### Selecting one of the crystals that contain zinc by its effective hole mass

The search looks among 9 crystals that contain zinc for one with an effective hole mass of 3.50 mₑ, to within 0.09 mₑ. Candidates are calculated one after the other with mBJ in VASP. Before these calculations, the structures were relaxed with a different method, PBE. For each candidate, the band gap is already known from earlier calculations:

```
candidate     structure  band gap (eV)
RbZn2BO3F2          R32            6.4
ZnSiN2             P3m1            1.2
Mg2Zn4Se5S         P3m1            2.9
Mg2Zn5O7            R3m            2.9
MgZn2Cd2S5          R3m            3.0
Zn2WMoO8            I-4            3.6
ZnHgSe2            P3m1            0.9
Mg2ZnHgTe3Se       Aem2            1.7
Mg2Zn2TeSe3        Fmm2            2.8
```

Among crystals that contain zinc, a larger band gap has mostly gone with a larger effective hole mass in earlier results, and the search uses this as a guide.

The search starts with Mg2Zn5O7, whose effective hole mass comes out as 1.40 mₑ. Since the value is too low, the search turns to a larger band gap, choosing Zn2WMoO8 (3.6 eV). It gives 3.48 mₑ. Since the value is within the tolerance, this crystal is the answer, and no further crystals need to be checked.